Picking a crystal by shear modulus among crystals of space group C2/m that contain oxygen

Task: among 8 crystals of space group C2/m that contain oxygen, find one with a shear modulus of 8.0 GPa, within 2.0 GPa. Each candidate is calculated separately with MACE-MPA-0 in MACE. Earlier calculations give the formation energy of each candidate, listed in the table below.

| candidate | formation energy (eV/atom) |
|---|---|
| BaCa3O4 | −2.8799 |
| Na3Y2ScO6 | −2.9260 |
| Cs2CuAuO2 | −1.0022 |
| In3Ag5O4 | −0.3310 |
| Ba2RuSnO6 | −1.9635 |
| Zr2TiTaO8 | −3.2471 |
| ThZr2O6 | −3.6610 |
| LaY5Ta2O14 | −3.5558 |

The choice is guided by earlier results for crystals of space group C2/m that contain oxygen, where a lower shear modulus is mostly found together with a higher formation energy.

The first candidate is Ba2RuSnO6, with a shear modulus of 56.1 GPa. The result is too high, so the search moves to a higher formation energy. For In3Ag5O4, with −0.3310 eV/atom, the value is 6.6 GPa. This crystal matches the target of 8.0 GPa within the tolerance, so it is the one we were looking for.